The aim is to find, among 14 crystals with the cubic perovskite structure that contain oxygen, one with a shear modulus of 77.6 GPa, to within 4.0 GPa. The shear modulus is calculated with PBEsol in VASP 6.6.1, one candidate at a time.

Below is the formation energy of each candidate, taken from earlier calculations.

```
candidate  formation energy (eV/atom)
CaWO3                          -2.375
HfGeO3                         -2.245
BaCrO3                         -2.437
SrWO3                          -2.476
MoPbO3                         -1.655
SrVO3                          -2.897
CuWO3                          -1.327
YAlO3                          -3.343
PbBiO3                         -0.968
SrZrO3                         -3.362
ZrGeO3                         -2.124
LaScO3                         -3.442
SrGeO3                         -2.352
SrSiO3                         -2.915
```

For crystals with the cubic perovskite structure that contain oxygen, earlier data link a higher formation energy to a lower shear modulus in most cases, and this steers the selection. A first calculation, for YAlO3, gives 148.2 GPa. As the value is above the target, ZrGeO3 is chosen next for its higher formation energy of -2.124 eV/atom. It yields 69.4 GPa. The straight line through the two latest results meets the target at a formation energy near -2.251 eV/atom. The next candidate, HfGeO3 (-2.245 eV/atom), returns 80.0 GPa. That matches the target of 77.6 GPa within the tolerance, so this is the crystal looked for, found after three runs.